## Search for the strain along [100] under uniaxial stress that gives Hf3TiO8 (Immm) the wanted transverse strain

Here the question is at what strain along [100] under uniaxial stress the transverse strain of Hf3TiO8 (Immm) comes to -0.75 % within 0.09 %, and it is answered by PET-OMat-S calculations run in UPET 0.3.1. Runs are restricted to -3, -1.5, +1.5 and +3 %.

The first run, at +3 %, gives -0.94 %. Because a crystal that is stretched in one direction usually shrinks across it, a result that is too low points to +1.5 % as the next setting. That run gives -0.47 %. For the neighbouring settings +1.5 % and +3 %, the results lie on either side of -0.75 %, yet neither is close enough. The search therefore ends without a match. The nearest result, -0.94 %, belongs to +3 %, and a linear estimate puts the target at about +2.4 %.